We want to find the strain along [100] under uniaxial stress that brings the maximum zone-centre phonon frequency without LO shift of GeO2 (rutile) to 813.3 cm⁻¹, give or take 0.6 cm⁻¹, using PBEsol in VASP. Runs can be done at -0.8, 0, +0.8 and +1.6 %, but not at any setting in between or beyond.

At 0 %, the first result is 817.4 cm⁻¹.

We are above the target, and with only one run we cannot say which way to go. Trying +0.8 % gives 813.3 cm⁻¹. This result is close enough, so no further runs are needed.